Search over biaxial strain in the (001) plane for a target mean nearest-neighbour distance of GaInAsP (Pmn2_1)

This search looks for the biaxial strain in the (001) plane that gives GaInAsP (Pmn2_1) a mean nearest-neighbour distance of 2.433 Å ± 0.001 Å. The runs are made with PET-MAD-S 1.6+D3(BJ) in UPET 0.3.1. Runs are possible only at -2, -1, 0, +1 and +2 %.

The search begins at 0 %, which gives 2.418 Å. So far the value is too low. It is known that stretching a crystal usually moves its atoms apart. This points to +1 % as the next setting. The result is 2.425 Å. By a straight line through the last two results, the target lies at about +2.1 %. The nearest setting available is +2 %. There the result is 2.433 Å. This is within the tolerance of the target. The search ends with three runs in total.

The runs, in the order in which they were made, are as follows.

| strain (%) | mean nearest-neighbour distance (Å) |
|---|---|
| 0 | 2.418 |
| 1 | 2.425 |
| 2 | 2.433 |